Problem: at which strain along [0001] under uniaxial stress does the uniaxial stress of In3NiPd (P3m1) reach 1.097 GPa, within 0.300 GPa? We answer this with calculations using PBEsol in VASP. The allowed settings are -1.5, -0.75, +0.75 and +1.5 %, and no others.

Step 1: run at -0.75 %. The value is -1.340 GPa. We have a value that is too low. It is known that more stretching needs more tensile stress. That points the search toward +1.5 %. With +1.5 % we obtain 2.536 GPa.

The linear estimate is +0.66 %. Of the available settings, +0.75 % is nearest. It yields 1.299 GPa. That is close enough to 1.097 GPa. No further run is needed.